# Finding a match for a specified bulk modulus among crystals that contain silicon

The goal was to identify which of 9 crystals that contain silicon has a bulk modulus of 155 GPa to within 5 GPa. For this purpose, the bulk modulus was calculated with PBEsol in VASP, one candidate after another.

Earlier calculations provide the volume per atom for each candidate, and these values are collected in the following table.

```
candidate,structure,volume per atom (Å³)
Si3C,P3m1,14.43
Ni2SiGe3,Pn-3m,14.66
SiSn,rock salt,21.73
Lu2Si2O7,C2/m,12.31
SnSiO3,R-3,13.47
Si3PbC4,Pmm2,11.92
Si3PbC4,Amm2,12.05
NiIrSi2,Pmm2,12.43
MgSiAs2,I-42d,23.38
```

For crystals that contain silicon, a larger volume per atom has mostly been found alongside a lower bulk modulus in earlier results, which informed the order in which candidates were examined.

1. We began with SnSiO3, for which the calculation yields 49 GPa.
2. The value falls short of the target, and we therefore selected Si3PbC4 (Pmm2), whose volume per atom of 11.92 Å³ is smaller. Its calculation gives 185 GPa.
3. A straight line through the last two results puts the target at a volume per atom of about 12.26 Å³. Of the candidates left, Lu2Si2O7 comes nearest, with 12.31 Å³. It gives 154 GPa.

With agreement within the tolerance, this crystal is the one sought, found after three runs.